### Tuning the electronic permittivity of Ca2AuBrO2 (R-3m) by biaxial strain in the (0001) plane

The question here is which biaxial strain in the (0001) plane gives Ca2AuBrO2 (R-3m) an electronic permittivity of 4.09, within 0.01, and we settled it with r2SCAN+D3(BJ) calculations in the unnamed code. The geometries used here come from earlier relaxations with r2SCAN. Calculations are available only at -4.5, -3, -1.5 and 0 %, so the answer is limited to these settings.

Starting at 0 %, we obtain 4.03. With the first run at an extreme setting giving too low a value, there was only one way to go, and -1.5 % was run next, giving 4.09. That is close enough to the target, 4.09, and the search stops here after two runs.